**Adjustment of share of In replaced by Sn to set the lattice parameter a of In2SbP (P-4m2)**

The share of In replaced by Sn at which In2SbP (P-4m2) has a lattice parameter a of 4.4003 Å (tolerance 0.0030 Å) is determined from a series of PET-MAD-S 1.6 calculations with UPET. Calculations are available only at 0, 6.25, 12.5 and 25 %.

An initial calculation at 6.25 % gives 4.3875 Å. The value falls short of the target. One run does not show which way to go, so the next is at 25 %, giving 4.4375 Å. The straight line through the previous two results meets the target at roughly 11.0 %, so the next run is at 12.5 %, the closest setting available. It gives 4.4005 Å. The deviation from the target 4.4003 Å is within the tolerance, so the search stops here.